Which of 10 crystals of three elements has a bulk modulus of 77 GPa, to within 7 GPa? To answer this, candidates are calculated one after another with PET-OMAD-S in UPET 0.3.1. The candidates and their mean nearest-neighbour distance, as known from earlier calculations, are given in the table below.

| candidate | structure | mean nearest-neighbour distance (Å) |
|---|---|---|
| Ga2TeS | P4/mmm | 2.75 |
| Cd6Te5Se | P2/m | 2.92 |
| Ga7BP8 | Pm | 2.23 |
| GaIn5As6 | Pm | 2.58 |
| Mg4SiPb | P4/mmm | 2.81 |
| WMoO6 | Fm-3m | 1.90 |
| Ti2TaMo3 | Cmmm | 2.67 |
| Ti4NbN5 | R-3m | 2.11 |
| CdHgS2 | P3m1 | 2.53 |
| Al4InP5 | R3m | 2.38 |

Among crystals of three elements, a larger mean nearest-neighbour distance has in earlier results mostly gone with a lower bulk modulus, and the selection is guided accordingly.

The search begins with WMoO6, which gives 224 GPa. This is too high, so a crystal with a larger mean nearest-neighbour distance is taken next. The choice is CdHgS2, with a mean nearest-neighbour distance of 2.53 Å, and it gives 59 GPa. A linear estimate from the last two results places the target near a mean nearest-neighbour distance of 2.46 Å. The nearest remaining candidate is Al4InP5, with 2.38 Å, which yields 78 GPa. The search among the crystals is therefore complete, with this crystal meeting the target of 77 GPa.